The aim is to find, among 13 gallium-doped crystals that contain oxygen, a crystal whose change in volume per atom is 1.34 % within 0.10 %. Each candidate is calculated in turn with HSE06 in the unnamed code. Earlier calculations supply the distance to the site's neighbours for all candidates, which are listed here.

```json
[
  {"candidate": "YAl3B4O12", "crystal structure": "R32", "defect": "Ga-doped, cell of 40 atoms", "mean distance to neighbours (Å)": 1.760},
  {"candidate": "Cd2SnO4", "crystal structure": "Pbam", "defect": "Ga-doped, cell of 28 atoms", "mean distance to neighbours (Å)": 2.159},
  {"candidate": "Y2Si2O7", "crystal structure": "P2_1/m", "defect": "Ga-doped, cell of 44 atoms", "mean distance to neighbours (Å)": 1.809},
  {"candidate": "Ca2Sn3O8", "crystal structure": "C2/m", "defect": "Ga-doped, cell of 26 atoms", "mean distance to neighbours (Å)": 1.993},
  {"candidate": "SiO2", "crystal structure": "I-42d", "defect": "Ga-doped, cell of 48 atoms", "mean distance to neighbours (Å)": 1.813},
  {"candidate": "CaSnO3", "crystal structure": "R-3", "defect": "Ga-doped, cell of 40 atoms", "mean distance to neighbours (Å)": 2.033},
  {"candidate": "In2Si2O7", "crystal structure": "Fd-3m", "defect": "Ga-doped, cell of 44 atoms", "mean distance to neighbours (Å)": 1.963},
  {"candidate": "ZrSiO4", "crystal structure": "I4_1/amd", "defect": "Ga-doped, cell of 36 atoms", "mean distance to neighbours (Å)": 1.792},
  {"candidate": "Sr4SnO6", "crystal structure": "R-3c", "defect": "Ga-doped, cell of 44 atoms", "mean distance to neighbours (Å)": 2.035},
  {"candidate": "ZnGeO3", "crystal structure": "R3c", "defect": "Ga-doped, cell of 40 atoms", "mean distance to neighbours (Å)": 1.943},
  {"candidate": "InBiO3", "crystal structure": "R3c", "defect": "Ga-doped, cell of 40 atoms", "mean distance to neighbours (Å)": 2.058},
  {"candidate": "ZnAl2O4", "crystal structure": "spinel", "defect": "Ga-doped, cell of 56 atoms", "mean distance to neighbours (Å)": 1.977},
  {"candidate": "CaTiGeO5", "crystal structure": "C2/c", "defect": "Ga-doped, cell of 32 atoms", "mean distance to neighbours (Å)": 1.836}
]
```

Within gallium-doped crystals that contain oxygen, distance to the site's neighbours and change in volume per atom mostly move in opposite directions in earlier results, with a larger distance to the site's neighbours giving a smaller change in volume per atom. This guides which candidate comes next. The first candidate is Ga-doped CaTiGeO5, and its change in volume per atom comes out as 1.18 %. The result is too low. Next is Ga-doped Y2Si2O7, whose distance to the site's neighbours is smaller at 1.809 Å, and it gives 1.72 %. A straight line through the last two results puts the target at a distance to the site's neighbours of about 1.828 Å. Of those left, Ga-doped SiO2 comes nearest (1.813 Å), and it gives 1.38 %. Ga-doped SiO2 gives 1.38 %, close enough to 1.34 %, after three runs in all.